For WP2 (C2/m), where does the volume per atom hit 14.526 Å³, to within 0.009 Å³, as we vary the strain along [001] under uniaxial stress? We find out with PET-OMAD-S in UPET. Now, runs can be done at 0, +1, +2 and +3 %, but not at any other setting.

First we try 0 %. That gives 14.474 Å³.

What we have so far is too low. Physics helps here: stretching a crystal usually gives it more volume. Following that, the next setting is +1 %, and it gives 14.530 Å³.

This lands close enough to 14.526 Å³, so we are done after two runs.